# Y2ScGaN4 (R-3m): finding the strain along [1-100] under uniaxial stress that gives a chosen minimum direct gap

The aim here is to find the strain along [1-100] under uniaxial stress that gives Y2ScGaN4 (R-3m) a minimum direct gap of 1.336 eV, within 0.008 eV. I ran the calculations with PBEsol in CP2K. Runs can be done at -4.5, -3, -1.5 and 0 % and at no other setting.

I began with a run at -4.5 % and got 1.183 eV. The first run, made at the limit of the available settings, produced a value that was too low. All remaining candidates therefore lay on one side of it, and of these I took -1.5 %, which gave 1.295 eV.

Drawing a straight line through the last two results, I expected the target near -0.4 %. The closest setting I could use was 0 %, which gave 1.340 eV. Since this lies within the tolerance, no further runs were needed. The search took three runs in total.